Adjusting thickness of a film with (110) faces to reach a set mean nearest-neighbour distance for MgVO3 (Cmcm)

Calculations with PET-OMat-S in UPET serve to determine the thickness of a film with (110) faces at which MgVO3 (Cmcm) reaches a mean nearest-neighbour distance of 1.8343 Å, within 0.0030 Å. The accessible settings are limited to 4.7, 9.3, 14 and 18.6 Å, and no intermediate values can be run.

A first run at 9.3 Å yields 1.8114 Å.

The result lies below the target, but one run cannot tell which way to move. At 4.7 Å, the second run gives 1.7680 Å.

The last step went the wrong way, so the next run is at 18.6 Å, on the other side. It gives 1.8342 Å.

Here the result falls within the tolerance, which concludes the search.

The table below gives every run from this study in the order it was carried out.

| thickness (Å) | mean nearest-neighbour distance (Å) |
|---|---|
| 9.3 | 1.8114 |
| 4.7 | 1.7680 |
| 18.6 | 1.8342 |